My aim was to find the biaxial strain in the (001) plane for which the minimum optical phonon frequency of Ta2OsMo (Heusler) comes to 102.88 cm⁻¹ with an accuracy of 0.60 cm⁻¹. I did this with SevenNet-l3i5 in SevenNet. My calculations are limited to the settings -1.5, 0, +1.5 and +3 %.

At 0 %, where I began, the value came out as 107.63 cm⁻¹. Since the result was too high and a single run did not show the direction, I ran a second calculation at −1.5 %, which gave 107.80 cm⁻¹. I had moved in the wrong direction, so my next run was at +3 %, on the other side. The result was 95.86 cm⁻¹. Between 0 % and +3 % the result passes the target, so I ran +1.5 % next. This gave 102.97 cm⁻¹. Since this lies within the tolerance, I took it as the final result and stopped.